### The volume per atom of ScTaSn2O6 (Fm-3m) as a function of pressure

The question here: at what pressure does the volume per atom of ScTaSn2O6 (Fm-3m) reach 13.073 Å³, within 0.070 Å³? We answer it with PBE calculations in SIESTA. In this set of calculations, runs are possible at 0, 5, 10 and 20 GPa and nowhere in between.

A first run at 0 GPa comes out at 13.604 Å³. We are too high at the moment. Recall that pressure lowers the volume per atom. Following that, we try 5 GPa next, which gives 13.208 Å³. Still short of the target, so we push on to 20 GPa, which gives 12.314 Å³. The target now lies between the results at 5 GPa and 20 GPa, so we try 10 GPa, which lies in between. It gives 12.876 Å³. Neither 5 GPa nor 10 GPa gives a result within the tolerance, although the target of 13.073 Å³ lies between them. Of the two, 5 GPa comes closest with 13.208 Å³. Drawing a straight line between the two results, we would reach the target at about 7.0 GPa.